The task was to find the shear strain between [11-20] and [0001] at which the minimum direct gap of PtS2 (CdI2 type) reached 0.56 eV, within 0.01 eV. This was answered with calculations using rVV10 in VASP. Only the settings 0, +2.25, +4.5 and +6.75 % were accessible to the calculations.

A first run was made at 0 %. It gave 0.69 eV.
The first result, obtained at the end of the available range, was too high. Only one direction was left to search, and +2.25 % was tried next. It gave 0.62 eV.
Drawing a straight line through the last two results gave about +4.2 % for the target. The run at +4.5 %, the nearest possible setting, gave 0.56 eV.
This met the requirement, and no further runs were made.